We search 11 bismuth-doped crystals for a change in volume per atom of 0.61 %, within 0.10 %, running r2SCAN in the unnamed plane-wave code on a single candidate at each step. For each candidate, earlier calculations supply the distance to the site's neighbours, shown in the table that follows.

```
candidate   crystal structure                      defect  mean distance to neighbours (Å)
Nb2CN                    R-3m  Bi-doped, cell of 28 atoms                            2.379
NiCu2SnSe4                I-4  Bi-doped, cell of 32 atoms                            2.751
MgGeP2                  I-42d  Bi-doped, cell of 40 atoms                            2.767
TiMo3N4                 P-6m2  Bi-doped, cell of 32 atoms                            2.430
Zr3TiO8                 P-43m  Bi-doped, cell of 48 atoms                            2.098
ZrHf2TiO8                 I-4  Bi-doped, cell of 24 atoms                            2.319
InCdSbTe                  R3m  Bi-doped, cell of 28 atoms                            2.883
Cu2ZnSnS4               I-42m  Bi-doped, cell of 32 atoms                            2.670
Cu2ZnSnSe4              I-42m  Bi-doped, cell of 32 atoms                            2.684
Pt8Si5Ge3                  Pm  Bi-doped, cell of 32 atoms                            2.866
SiC                       R3m  Bi-doped, cell of 40 atoms                            2.160
```

Earlier results for bismuth-doped crystals show that those with a larger distance to the site's neighbours mostly have a smaller change in volume per atom. This guides the choice of the next candidate. We start with Bi-doped SiC, which gives 3.47 %. This is too high, so the next candidate has a larger distance to the site's neighbours: Bi-doped Pt8Si5Ge3, at 2.866 Å. It gives 2.89 %. Too high, so we turn to Bi-doped InCdSbTe, whose distance to the site's neighbours of 2.883 Å is larger. It gives 0.67 %. The search therefore ends with this crystal as the one sought.